### Dependence of the mean nearest-neighbour distance of Hf2TaWO8 (Cmmm) on the biaxial strain in the (001) plane

For Hf2TaWO8 (Cmmm), the biaxial strain in the (001) plane is varied until the calculated mean nearest-neighbour distance equals 2.0103 Å within 0.0010 Å. All runs use LDA in VASP. Calculations are available only at the settings -3, -2, -1 and 0 %.

A first calculation at 0 % gives a value of 2.0187 Å. It is established that stretching a crystal usually moves its atoms apart. Since the value so far is too high, the search moved to -2 %, where the calculation gave 2.0015 Å.

A straight line through the last two runs reaches the target at about -1.0 %. The nearest available setting is -1 %, which gives 2.0100 Å. Since this value is within the tolerance of the target value, no further runs are needed.